For Pd2Si (P6_3/mmc), which pressure gives a lattice parameter c of 5.47 Å? A result within 0.01 Å counts. We find out with PBEsol in GPAW. Only a fixed set of settings can be run: 0, 1.5, 3, 4.5 and 6 GPa.

We start at 0 GPa. The result is 5.56 Å. With the value too high, we look to what we know: pressure usually shortens the lattice parameters. This points to 3 GPa, which gives 5.51 Å. A straight line through the last two points meets the target at roughly 5.4 GPa. So we try 6 GPa next. The result is 5.47 Å. The search ends here, after three runs, since this result meets the target within the tolerance.